### Tuning the strain normal to the plane of TaW (Cmme) by biaxial strain in the (100) plane

At which biaxial strain in the (100) plane does the strain normal to the plane of TaW (Cmme) reach -0.5 %, within 0.1 %? We answer this with calculations using PET-OMAD-S in UPET. Only the following settings can be used in a run: -1, -0.5, +0.5 and +1 %.

The first run, at -0.5 %, gives 0.6 %. At this point the result is too high. It is known that a crystal that is stretched in a plane usually gets thinner across it. Applying this, the next setting is +1 %, and the run gives -1.1 %.

The linear estimate from the last two runs is about +0.47 %. At +0.5 %, the nearest available setting, the result is -0.5 %. With -0.5 % at +0.5 %, the target of -0.5 % is met.

The following table summarizes every run above, listed in the sequence in which it was done.

```
strain (%)  normal strain (%)
-0.5                      0.6
1                        -1.1
0.5                      -0.5
```